The task is to find the thickness of a film with (10-10) faces at which the mean nearest-neighbour distance of CrPtSb2 (P-3m1) reaches 2.6939 Å, within 0.0020 Å. We answer this with PBEsol calculations in GPAW. Calculations are limited to this set: 3.6, 7.1, 10.7 and 14.3 Å.

We start at 7.1 Å and get 2.6814 Å.

Too low so far. To see which way the value moves, we try 3.6 Å and get 2.6570 Å.

Wrong direction. The next setting, 10.7 Å, lies on the other side and gives 2.6940 Å.

This is within the tolerance of the target, so the search stops here.